### Which of the crystals that contain gallium reaches a given estimated Vickers hardness

Which of 12 crystals that contain gallium has an estimated Vickers hardness of 6.3 GPa, within 0.1 GPa? This is answered by calculating the estimated Vickers hardness of one candidate at a time, with PET-MAD-S 1.6 in UPET 0.3.1.

Earlier calculations give the formation energy for every candidate, as shown in the following table.

| candidate | structure | formation energy (eV/atom) |
|---|---|---|
| Ga4As3P | Amm2 | -0.4553 |
| AlGaIn4P6 | Cm | -0.4404 |
| AlGa2AsN2 | P3m1 | -0.5479 |
| Ga6Sb3AsP2 | Pm | -0.3043 |
| Al3Ga3Sb5P | P3m1 | -0.2754 |
| AlGa2Sb3 | P3m1 | -0.2439 |
| Al5Ga3Sb4As4 | Cm | -0.1915 |
| GaAlSb2 | P3m1 | -0.2361 |
| GaIn2As2P | I-4m2 | -0.3859 |
| GaIn4Sb2P3 | R3m | -0.2339 |
| GaInSb2 | F-43m | -0.2140 |
| Al5Ga3Sb4As4 | Pm | -0.3536 |

Among crystals that contain gallium, earlier results suggest that the estimated Vickers hardness mostly falls as the formation energy rises. The search uses this to choose the next candidate.

For the first candidate, Al5Ga3Sb4As4 (Cm), the calculation gives 4.8 GPa. Too low, so the next choice is Al5Ga3Sb4As4 (Pm), whose formation energy is lower (-0.3536 eV/atom). The result is 5.0 GPa. To bring the result up, the search picks a crystal with a lower formation energy: Ga4As3P (-0.4553 eV/atom). It gives 6.4 GPa. This crystal fits the search, and no further candidates are needed.